Target electron affinity in films with (001) faces that contain oxygen

We search 12 films with (001) faces that contain oxygen for an electron affinity of 6.088 eV, within 0.060 eV. One candidate is calculated at a time, with r2SCAN in GPAW. Earlier calculations provide the band gap for all candidates, as listed here.

| candidate | crystal structure | film | band gap (eV) |
|---|---|---|---|
| NbInO4(001) | P2/c | 5.1 Å | 3.111 |
| HfSnO4(001) | P2_1/m | 13.6 Å | 2.792 |
| MgTiO3(001) | C2/m | 12.7 Å | 3.373 |
| TiGeO4(001) | P2_1/c | 7.4 Å | 2.310 |
| Hf2N2O(001) | C2/c | 7.2 Å | 3.491 |
| ZrGeO4(001) | I4_1/a | 10.5 Å | 4.445 |
| GeO2(001) | rutile | 4.3 Å | 1.138 |
| ZrO2(001) | P2_1/c | 5.2 Å | 4.379 |
| SiO2(001) | P4_12_12 | 8.9 Å | 4.395 |
| MgGeO2(001) | Pnma | 5.0 Å | 3.330 |
| HfTiO4(001) | C2/m | 12.9 Å | 3.605 |
| NaReO4(001) | I4_1/a | 8.7 Å | 3.879 |

For films with (001) faces that contain oxygen, earlier results link the two properties. Those with a larger band gap mostly have a smaller electron affinity. The next candidate is chosen on this basis.

First we calculate Hf2N2O(001). The electron affinity is 3.858 eV. The result is below the target. Next is GeO2(001), whose band gap is smaller, at 1.138 eV. It gives 6.083 eV. This is the crystal the search looked for.